Using HSE06 in Quantum ESPRESSO, we search for the thickness of a hydrogen-capped film with (110) faces that gives Si (diamond) an electron affinity of 3.12 eV, within 0.04 eV. All structures used here had first been relaxed with PBEsol. At settings other than 3.8, 5.8, 7.7 and 9.6 Å, no runs could be done.

Starting at 9.6 Å gives a value of 3.41 eV. With the first run at the limit of the range and its value too high, only the settings on the far side were left to try. 5.8 Å came next and gave 3.10 eV. The result lies close enough to 3.12 eV to count as a match, and the search stopped here.